The target is a volume per atom of 10.380 Å³ for Al2CoNi (P4/mmm), with a tolerance of 0.040 Å³. The pressure is varied, and each setting is calculated with LDA in the unnamed plane-wave code. Only the values 0, 4, 8, 12 and 16 GPa can be sampled in the calculations.

The starting point is 0 GPa. It gives 11.146 Å³. The value so far is too high. We know that pressure lowers the volume per atom. The next run therefore used 8 GPa. It gave 10.736 Å³.

The last two runs, joined by a straight line, point to about 14.9 GPa. At 16 GPa, the nearest available setting, the result is 10.391 Å³. The result is within the tolerance, so the search stops. In total we made three runs.